To find the share of Sb replaced by As giving GeBiSbSe4 (single layer) a film height of 10.36 Å (tolerance 0.01 Å), a series of SevenNet-l3i5+D3(BJ) calculations was carried out in SevenNet 0.13.0. The settings open to calculation are limited to 0, 33.3, 66.7 and 100 %.

The search begins at 100 %, which gives 10.25 Å.

With the first result too low at an end of the range, only one side of the settings was left to try. Setting 33.3 % came next and yielded 10.36 Å.

The run at 33.3 % gives 10.36 Å, which meets the target of 10.36 Å. This took two runs in all.